### Search over strain along [111] under uniaxial stress for a target volume per atom of TiC (rock salt)

Calculations with PET-MAD-S 1.6 in UPET were used to find the strain along [111] under uniaxial stress giving TiC (rock salt) a volume per atom of 10.169 Å³, within 0.004 Å³. Only the settings -1.5, -1, -0.5 and 0 % were available for the runs.

The search began at 0 %, which gave 10.255 Å³.

The value so far was too high. Since stretching a crystal usually gives it more volume, the next run used -0.5 %, which gave 10.226 Å³.

The last two runs, joined by a straight line, met the target near -1.48 %. The next run used -1.5 %, as near as was available, and gave 10.169 Å³.

This was close enough to 10.169 Å³, and the search was closed after three runs.